This search goes through 8 crystals with the rutile structure that contain oxygen to find one with a Young's modulus of 247.3 GPa, within 5.0 GPa. The Young's modulus is calculated for one candidate at a time, using PET-OMAD-S in UPET.

Here is the volume per atom of each candidate, taken from earlier calculations.

| candidate | volume per atom (Å³) |
|---|---|
| SiO2 | 7.86 |
| RuO2 | 10.29 |
| OsO2 | 10.51 |
| TiO2 | 10.32 |
| WO2 | 10.98 |
| IrO2 | 10.52 |
| GeO2 | 9.42 |
| K2O | 25.19 |

In earlier results for crystals with the rutile structure that contain oxygen, the crystals with a lower Young's modulus were mostly the ones with a larger volume per atom, so we use the volume per atom to guide the search.

The first candidate, OsO2, gives 227.5 GPa. That is too low. The next candidate, GeO2, has a smaller volume per atom (9.42 Å³) and gives 323.4 GPa. A linear estimate from the last two results points to a volume per atom of roughly 10.28 Å³. The closest remaining candidate is RuO2, at 10.29 Å³, which gives 247.2 GPa. This one is close enough to 247.3 GPa: RuO2 gives 247.2 GPa. That makes three runs altogether.